Which of the films that contain tin has the wanted work function

We are looking for a crystal among 14 films that contain tin whose work function is 4.26 eV, give or take 0.03 eV. Each candidate is calculated separately with r2SCAN in VASP 6.6.1.

Here are the mean nearest-neighbour distances of the candidates, all from earlier calculations.

```
candidate,crystal structure,film,mean nearest-neighbour distance (Å)
SnSe(110),rock salt,10.5 Å,2.88
AuSn4(001),Ccce,13.0 Å,2.79
NiAg2Sn(100),P4/nmm,6.3 Å,2.65
PdSn(100),Pnma,12.3 Å,2.68
SnPbTeS(100),Pmmn,6.5 Å,2.85
RhSn(001),P2_13,10.3 Å,2.65
Pd3Sn(111),Cu3Au type,6.9 Å,2.79
Cu2PdSn(010),P2_1/m,6.6 Å,2.63
BaSn5(11-20),P6/mmm,10.7 Å,3.11
ScSn3(0001),P6_3/mmc,8.4 Å,3.06
SnPb2Se3(100),I4/mmm,6.4 Å,2.95
CuAgSn(001),I4/mmm,18.9 Å,2.71
KSnAs(10-10),P6_3mc,10.7 Å,2.88
Ni3Sn4(001),C2/m,10.0 Å,2.54
```

Among films that contain tin, a larger mean nearest-neighbour distance mostly goes with a smaller work function, according to earlier results. That helps us decide which candidate to try.

First we calculate PdSn(100) and get 4.45 eV.

The value is above the target, so we go to a larger mean nearest-neighbour distance. AuSn4(001), with 2.79 Å, gives 4.26 eV.

That matches the target within the tolerance, and the search ends with this crystal.